The question for BaMo2Se2O11 (Cmc2_1) is which biaxial strain in the (010) plane gives a volume per atom of 15.738 Å³ within 0.010 Å³. Runs with PET-MAD-S 1.6 in UPET 0.3.1 settle it. The available runs cover 0, +0.75, +1.5 and +2.25 % and no other settings.

A first run at 0 % yields 15.438 Å³. Setting +1.5 % is tried next and gives 15.630 Å³. The choice follows from the last result being too low, since stretching a crystal usually gives it more volume. A straight line through the last two runs reaches the target at about +2.34 %. The nearest available setting is +2.25 %, which gives 15.734 Å³. That meets the target of 15.738 Å³ within the tolerance. The search ends after three runs.